Let's search 10 crystals of space group C2/m that contain nitrogen for one whose mean nearest-neighbour distance comes to 1.918 Å, within 0.030 Å, calculating one candidate at a time with PBEsol in VASP.

Here is the mean atomic mass of each candidate, which is already known:

<table>
<tr><th>candidate</th><th>mean atomic mass (u)</th></tr>
<tr><td>Ti2V2CN</td><td>37</td></tr>
<tr><td>ZrHfCN</td><td>74</td></tr>
<tr><td>Hf2SiN3</td><td>71</td></tr>
<tr><td>La5SbN4</td><td>87</td></tr>
<tr><td>K2NaN9</td><td>19</td></tr>
<tr><td>Zr5SnN6</td><td>55</td></tr>
<tr><td>GaAl3N4</td><td>26</td></tr>
<tr><td>Sc2AlN3</td><td>26</td></tr>
<tr><td>Mg2CdC3N6</td><td>23</td></tr>
<tr><td>Sc3Al2BN6</td><td>24</td></tr>
</table>

So for crystals of space group C2/m that contain nitrogen, earlier results say the mean atomic mass and the mean nearest-neighbour distance mostly rise together. A higher mean atomic mass tends to mean a larger mean nearest-neighbour distance, and we pick on that basis.

Starting with Zr5SnN6, we get a mean nearest-neighbour distance of 2.292 Å. That is too high, so a crystal with a lower mean atomic mass comes next: GaAl3N4, with a mean atomic mass of 26 u. It gives 1.903 Å. So the search is over, since this crystal is the one being looked for.